## Which of the crystals of space group Cmcm that contain nickel has the wanted density of states near the Fermi level

Calculations in Quantum ESPRESSO with PBEsol give the density of states near the Fermi level of one candidate at a time. The search covers 10 crystals of space group Cmcm that contain nickel. The target is 0.627 states/eV per atom, within 0.020 states/eV per atom. Known beforehand is the mean atomic mass of each candidate:

```
candidate  mean atomic mass (u)
NiB                        34.8
HfNi                      118.6
LaNiSi2                    63.4
LaMg2Ni                    61.6
Fe2CoNi                    57.3
NiP                        44.8
ZrNi                       75.0
AlNiRu                     62.2
AlNi                       42.8
SrNiO2                     44.6
```

For crystals of space group Cmcm that contain nickel, earlier results help. When the mean atomic mass is higher, the density of states near the Fermi level is mostly higher as well. The choice follows this trend.

First up: AlNiRu, with a density of states near the Fermi level of 0.909 states/eV per atom. That is too high. So a crystal with a lower mean atomic mass comes next: NiB, whose mean atomic mass is 34.8 u. It gives 0.281 states/eV per atom. The linear estimate is a mean atomic mass of about 49.9 u. Nearest among the rest is NiP, with 44.8 u. Its result is 0.421 states/eV per atom. Draw a straight line through the last two results. It reaches the target near a mean atomic mass of 59.5 u. The closest remaining candidate is LaMg2Ni (61.6 u), which gives 0.608 states/eV per atom. The result matches 0.627 states/eV per atom within the tolerance. The search among the crystals stops here.